### Search over shear strain between [0001] and [1-100] for a target band gap in CdS (wurtzite)

Calculations with HSE06@PBE in GPAW are used to find the shear strain between [0001] and [1-100] at which the band gap of CdS (wurtzite) equals 2.10 eV to within 0.01 eV. Relaxation of the structures had been done separately with PBEsol. No settings other than 0, +2.25, +4.5 and +6.75 % can be run.

At 0 %, the first calculation yields 2.13 eV.

With +2.25 %, the next run gives 2.10 eV. This follows from the first run, which used the outermost setting and returned a value that was too high, so only one side of the range was left to search. That meets the target of 2.10 eV within the set tolerance, so no further runs are needed.